Which biaxial strain in the (0001) plane brings the density of CaSb2O6 (P-31m) to 5.06 g/cm³? We accept anything within 0.01 g/cm³. To find out, we run rev-vdW-DF2 in CP2K. Nothing between the listed points is computed. The available settings are -4.5, -3, -1.5 and 0 %.

First try: 0 %. That gives 4.98 g/cm³. The value came out too low. What we know is that stretching a crystal usually lowers its density. So −3 % is the sensible next step. It gives 5.13 g/cm³.

A linear estimate from the last two points puts the target near −1.6 %. We run at −1.5 %, the closest available setting. That gives 5.06 g/cm³. That is close enough to the target. The search took three runs.